This search targets a strain normal to the plane of 0.43 % (within 0.09 %) for LiNbO3 (R3c), varying the biaxial strain in the (0001) plane. All runs use PBE in SIESTA. Runs can be performed at -1.5, -0.75, +0.75 and +1.5 %, but not at any intermediate setting.

At +0.75 %, the first result is -0.40 %.

Given that a crystal that is stretched in a plane usually gets thinner across it, we step from a result that is too low to -0.75 %. There we find 0.44 %.

This lies within the tolerance, which completes the search.